Share of S replaced by Se needed for a given volume per atom in LiGaS2 (I-42d)

Goal: find the share of S replaced by Se at which the volume per atom of LiGaS2 (I-42d) reaches 20.81 Å³, within 0.20 Å³. Calculations with SevenNet-l3i5+D3(BJ) in SevenNet 0.13.0. We can compute at 0, 25, 50, 75 and 100 %, and at no setting in between.

The first calculation, at 75 %, returns 21.86 Å³. Above target. One run does not show which way to go, so 100 % is tried next: 22.76 Å³. Drawing a line through the last two results gives about 46 %. At 50 % the result is 20.95 Å³. Close enough to the target of 20.81 Å³. Search finished.

All runs described above are listed below in the order they were made.

```
share replaced (%)  volume per atom (Å³)
75                                 21.86
100                                22.76
50                                 20.95
```